At what biaxial strain in the (10-10) plane does Li2WGeO6 (R-3) reach a minimum direct gap of 3.36 eV, within 0.02 eV? I worked it out with r2SCAN calculations in VASP. Before these calculations, the geometries had already been relaxed with PBE. The only settings I can do runs at are 0, +1.2, +2.4 and +3.6 %.

I started at 0 % and got 3.47 eV. With the first run placed at one end of the range of settings and its result too high, all remaining candidates lie on a single side. Among them, +2.4 % comes next, and it gives 3.24 eV. From a linear estimate on the last two runs, the target should be at about +1.1 %. I went with +1.2 %, the nearest option, and it gives 3.36 eV. That is within the tolerance, so I stopped there.

Here are all the runs I just described, in the order I made them:

```
strain (%),minimum direct gap (eV)
0,3.47
2.4,3.24
1.2,3.36
```